### The strain along [1-100] under uniaxial stress at which ScAlN2 (R3m) reaches a given Young's modulus

The runs below search for the strain along [1-100] under uniaxial stress that gives ScAlN2 (R3m) a Young's modulus of 153.68 GPa, allowing 0.10 GPa either way. They were done with PBEsol in Quantum ESPRESSO. The settings covered by the runs are -1.6, -0.8, 0, +0.8 and +1.6 %. No other settings can be checked with this data.

The search starts at 0 %, where the result is 152.18 GPa. Since the value is too low and the direction is not yet known, a second run is made at +0.8 %. The result is 153.32 GPa. That moved toward the target without reaching it. Going further, to +1.6 %, gives 153.61 GPa. This is within the tolerance, and the search ends after three runs.